Aim: the biaxial strain in the (0001) plane that brings the bulk modulus of AlN (wurtzite) to 225.58 GPa, within 2.00 GPa. Method: PBEsol in Quantum ESPRESSO 7.5. I can run the calculations only at the following settings: -2, -1, 0, +1 and +2 %.

Run 1 is at +1 %. It gives 189.34 GPa.

The value is too low, but I do not yet know the direction. At +2 %, I obtain 178.06 GPa.

Drawing a straight line through the last two runs puts the target at roughly −2.2 %. I take −2 %, the nearest available, and get 226.76 GPa.

That meets the target of 225.58 GPa within the tolerance, and the search ends after three runs.